## Pressure and the volume per atom of CdS (wurtzite)

Calculations with PBEsol in VASP are used to locate the pressure at which the volume per atom of CdS (wurtzite) equals 23.3 Å³ to within 0.1 Å³. Runs are available only at 0, 1.5, 3, 4.5 and 6 GPa.

The first run, at 0 GPa, gives 24.8 Å³. The last result is too high. Given that pressure lowers the volume per atom, the search continues with 3 GPa. The result there is 23.8 Å³. The last two results, joined by a straight line, point to about 4.5 GPa. We run the nearest available setting, 4.5 GPa, and obtain 23.3 Å³. The value falls inside the tolerance, and the search ends here.